### Which pressure brings ZnHgS2 (P3m1) to the wanted density

At which pressure does ZnHgS2 (P3m1) reach a density of 6.35 g/cm³, within 0.01 g/cm³? I worked this out with PBEsol calculations in VASP 6.6.1. The setup allows runs at 0, 1, 2 and 3 GPa, but not at any other setting.

The first run, at 1 GPa, gave 6.26 g/cm³. With the current value too low, and given that pressure raises the density, the sensible next step was 3 GPa. It produced 6.44 g/cm³. Drawing a straight line through the last two results puts the target near 2.0 GPa, so I went to the closest setting, 2 GPa, and got 6.35 g/cm³. That was close enough, so the search ended after three runs.